Selection from crystals that contain silicon by maximum zone-centre phonon frequency without LO shift

Among 11 crystals that contain silicon, the aim is a maximum zone-centre phonon frequency without LO shift of 1042 cm⁻¹ (tolerance 30 cm⁻¹). Candidates are calculated one by one using AM05 in SIESTA.

The candidates and their mean nearest-neighbour distance, as obtained in earlier calculations, are:

| candidate | structure | mean nearest-neighbour distance (Å) |
|---|---|---|
| VCoSi | half-Heusler | 2.3241 |
| TiSiO4 | F-43m | 1.6621 |
| SiSn | Fmmm | 2.5311 |
| ZrHfTiSiS8 | I-4 | 2.3038 |
| NbNiSi | half-Heusler | 2.4305 |
| WSiC2 | P6_3mc | 1.9320 |
| RuSi | CsCl type | 2.5208 |
| TiSiC2 | P6_3mc | 1.9364 |
| WSi | WC type | 2.5084 |
| CoSi2 | fluorite | 2.3022 |
| Mg2TiSiO6 | Cm | 1.7838 |

The choice of the next candidate follows a trend seen in earlier results for crystals that contain silicon: a larger mean nearest-neighbour distance mostly accompanies a lower maximum zone-centre phonon frequency without LO shift.

1. First, CoSi2 is calculated, yielding 355 cm⁻¹.
2. The value is too low. Next comes TiSiO4, with a smaller mean nearest-neighbour distance of 1.6621 Å, giving 1062 cm⁻¹.

The search concludes with this crystal, which matches the target.